Screening crystals of space group P4/mmm by maximum zone-centre phonon frequency without LO shift

Our target is a maximum zone-centre phonon frequency without LO shift of 553.28 cm⁻¹, within 20.00 cm⁻¹, among 16 crystals of space group P4/mmm. The maximum zone-centre phonon frequency without LO shift is calculated one crystal at a time with WC in SIESTA 5.4.2. The table lists the mean nearest-neighbour distance of each candidate, as known from earlier calculations.

\begin{tabular}{lr}
\hline
candidate & mean nearest-neighbour distance (Å) \\
\hline
TiVCN & 2.083 \\
MgRu & 2.710 \\
TiAl & 2.802 \\
MgPd & 2.736 \\
Y2ZnRh & 2.967 \\
LiPSe2 & 2.592 \\
VTeF2 & 2.092 \\
Al2CoCu & 2.487 \\
Al2CoAg & 2.554 \\
SrCdF4 & 2.393 \\
TaTeF2 & 2.181 \\
MgZn & 2.812 \\
TiGa & 2.783 \\
NiW & 2.634 \\
NiCu & 2.467 \\
Sr2ZrPbO6 & 2.248 \\
\hline
\end{tabular}

The choice is guided by earlier results for crystals of space group P4/mmm, in which those with a larger mean nearest-neighbour distance mostly have a lower maximum zone-centre phonon frequency without LO shift.

The first candidate is TiGa, and its maximum zone-centre phonon frequency without LO shift comes out as 264.78 cm⁻¹. Below the target, so we choose SrCdF4, whose mean nearest-neighbour distance of 2.393 Å is smaller, and obtain 382.39 cm⁻¹. Too low, so we move to a smaller mean nearest-neighbour distance and try VTeF2 (2.092 Å), which gives 603.86 cm⁻¹. The last two results, joined by a straight line, suggest a mean nearest-neighbour distance of about 2.161 Å. Nearest among the rest is TaTeF2 with 2.181 Å, and it comes out at 550.06 cm⁻¹. That matches 553.28 cm⁻¹ within the tolerance, so this crystal is our answer.